We look for the share of As replaced by P that gives Hg2GeSnAs4 (I-4) a lattice parameter c of 11.39 Å, to within 0.02 Å, using r2SCAN in VASP 6.6.1. We can run the calculations only at 0, 25, 50, 75 and 100 %.

First run at 25 %: 11.63 Å.
Too high so far, and the direction is unclear from a single run. We add a run at 50 %: 11.54 Å.
We fit a straight line to the last two runs, which hits the target near 92 %. The run at 100 %, closest to that, gives 11.29 Å.
The linear estimate from the last two runs points to 80 %. We run at 75 %, the closest setting we have, and get 11.40 Å.
That is within the tolerance. The search takes four runs in total.